Dependence of the lattice parameter a of BiSBr (Pnma) on share of Br replaced by Cl

A search was made for the share of Br replaced by Cl that brought the lattice parameter a of BiSBr (Pnma) to 7.78 Å, within 0.02 Å, using calculations with PBE+D3(BJ) in VASP 6.6.1. Only the settings 0, 25, 50, 75 and 100 % were accessible to the calculations.

A first calculation was carried out at 25 % and gave 8.10 Å. The result exceeded the target. With only one run, the direction of change was not yet known, so a further run was made at 0 %, which gave 8.15 Å.

Reversing the direction, the next run was made at 75 %, where the value was 7.93 Å. Since the last step had not gone far enough, the next run was made beyond it, at 100 %, yielding 7.78 Å. This met the target of 7.78 Å within the tolerance, and no further runs were made.